The task here is to find, among 12 crystals that contain sulfur, a crystal whose band gap is 0.999 eV within 0.090 eV. Each candidate is calculated in turn with AM05 in VASP.

As a starting point, earlier calculations supply the formation energy of each candidate, summarised below.

```
candidate   structure  formation energy (eV/atom)
ScPS4             I-4                      -0.741
VCu3Se2S2        Cmm2                      -0.526
GaTlSeS           R3m                      -0.417
AgHgSCl          Pmma                      -0.304
InAgSeS           R3m                      -0.301
Ga2CdS4           I-4                      -0.650
LiInSeS    I2_12_12_1                      -0.868
CdPbS2           R-3m                      -0.464
LiGaSeS    I2_12_12_1                      -0.934
GaCuTeS            Cc                      -0.368
Ta3VS10          Amm2                      -0.473
Ge4Se3S         Pm-3m                      -0.211
```

We know from earlier results that, within crystals that contain sulfur, a higher formation energy usually comes with a smaller band gap, and we let this guide the choice. For Ge4Se3S, the first candidate, the calculation yields 0.000 eV. To raise the value, the next candidate is VCu3Se2S2, with a lower formation energy, namely -0.526 eV/atom. Its result is 0.875 eV. A linear estimate based on the last two points places the target at a formation energy of roughly -0.571 eV/atom. We therefore calculate Ga2CdS4, whose formation energy of -0.650 eV/atom is closest, and obtain 2.252 eV. The outcome of this search is negative. Judging from the values already obtained and from the rule that guided the choice of candidates, the crystal sought would have a formation energy somewhere between -0.650 eV/atom and -0.526 eV/atom. Among the candidates not yet tried, there is none in this range. The closest value we obtained was 0.875 eV, for VCu3Se2S2.